## Setting the lattice parameter a of Si3Sn (P3m1) by share of Si replaced by Ge

This memo records a search for the share of Si replaced by Ge at which Si3Sn (P3m1) has a lattice parameter a of 4.125 Å, within 0.010 Å, using PBEsol in VASP 6.6.1. Calculations can be carried out for 0, 33.3, 66.7 and 100 % only, and at no other setting.

The first run, at 0 %, gives 4.014 Å. First run at an extreme setting: value too low. Remaining settings are all on one side. Next run: 66.7 %, result 4.095 Å. By a linear estimate, the target lies at about 91 %. Running at the nearest available setting, 100 %, gives 4.150 Å. The results for the adjacent settings 66.7 % and 100 % enclose 4.125 Å, yet each lies outside the tolerance. The closest result belongs to 100 % and amounts to 4.150 Å. Joining the two results by a straight line gives an estimate of about 85 % for the target.